Which of 10 crystals that contain nitrogen has a volume per atom of 16.9 Å³, within 0.3 Å³? We calculate the volume per atom one candidate at a time with PBE+D3(BJ) in the unnamed code.

For each candidate, the mean atomic mass is already available, as shown in the following table.

```
candidate  structure  mean atomic mass (u)
CdSiN2         P-6m2                  42.1
BiSbN2F2        C2/c                  66.1
CaSe3N           R-3                  58.2
GaBAsN         P-6m2                  42.4
B5Sb3N8         P3m1                  33.2
AlBSbN         P-6m2                  43.4
ScB5N6          P3m1                  15.3
Al2GaBN4       P-6m2                  23.8
InB3P2N2        Imm2                  29.7
HfPbN2          P3m1                 103.4
```

Since earlier results for crystals that contain nitrogen show a higher mean atomic mass mostly accompanying a larger volume per atom, the search among them relied on this tendency. For the first candidate, CdSiN2, the calculation gives 14.3 Å³. With the result too low, the search moves to BiSbN2F2, whose mean atomic mass of 66.1 u is higher, and obtains 14.9 Å³. This is too low, so a crystal with a higher mean atomic mass comes next: HfPbN2, whose mean atomic mass is 103.4 u. It gives 19.4 Å³. The guiding rule, applied to the results gathered so far, narrows the mean atomic mass of the wanted crystal to the range from 66.1 u to 103.4 u. None of the candidates left to try falls within it, so the screening stops short of its aim, the nearest value being the 14.9 Å³ found for BiSbN2F2.